## Tuning the density of MgCo4Ge (P-6m2) by pressure

We seek the pressure that brings the density of MgCo4Ge (P-6m2) to 8.01 g/cm³, within 0.03 g/cm³, using MACE-MPA-0 calculations in MACE. Only the settings 0, 5, 10 and 15 GPa are available for calculation.

The first run is at 5 GPa and gives 7.80 g/cm³.

Result so far: too low. Known relation: pressure raises the density. Next setting accordingly: 15 GPa. Value: 8.17 g/cm³.

Estimate (straight line, last two runs): 10.7 GPa. Available setting closest to it: 10 GPa, with 8.00 g/cm³.

The result lies within the tolerance around the target 8.01 g/cm³. The search stops after three runs.